### Search over biaxial strain in the (001) plane for a target mean nearest-neighbour distance in Hf3SnO8 (Amm2)

The aim is to find the biaxial strain in the (001) plane for which Hf3SnO8 (Amm2) has a mean nearest-neighbour distance of 2.060 Å, with a tolerance of 0.002 Å. Each run is a calculation with PET-MAD-S 1.6+D3(BJ) in UPET 0.3.1. Results can be looked up for the settings 0, +1.2, +2.4 and +3.6 %, but not for any intermediate setting.

The first run, at 0 %, gives 2.038 Å.

We know that stretching a crystal usually moves its atoms apart. With the value too low, the next run uses +2.4 % and gives 2.060 Å.

That is close enough to the target of 2.060 Å, and the search ends after two runs.